The aim was to find the pressure at which the effective electron mass of KLaS2 (R-3m) reached 0.58 mₑ, within 0.01 mₑ. This was determined by calculations with PBEsol in SIESTA. Runs were possible only at the following settings: 0, 1.5, 3 and 4.5 GPa.

Starting at 0 GPa, the calculation gave a value of 0.62 mₑ. Because the opening run sat at an extreme of the range and its result exceeded the target, the search continued from the one side left open. Setting 3 GPa was tried next and yielded 0.55 mₑ. A linear estimate put the target at approximately 1.7 GPa. The closest setting that could be used was 1.5 GPa, where the result was 0.58 mₑ. This met the target of 0.58 mₑ within the tolerance, and no further runs were made.

The following table records every run in the sequence in which it was carried out.

```
pressure (GPa)  electron mass (mₑ)
0                             0.62
3                             0.55
1.5                           0.58
```